We searched for the pressure that brought the lattice parameter a of ZnTe (P6_3mc) to 4.15 Å, within 0.01 Å, using PBEsol calculations in VASP 6.6.1. Runs could be carried out only at 0, 2, 4 and 6 GPa.

Starting at 0 GPa, the calculation returned 4.29 Å. So far the value had been too high. It is established that pressure usually shortens the lattice parameters, so 2 GPa was chosen for the next run, and it gave 4.24 Å.

A linear estimate from the last two runs put the target at about 5.6 GPa, so we ran at 6 GPa, the closest setting available. It gave 4.15 Å. This was within the tolerance, and the search ended there.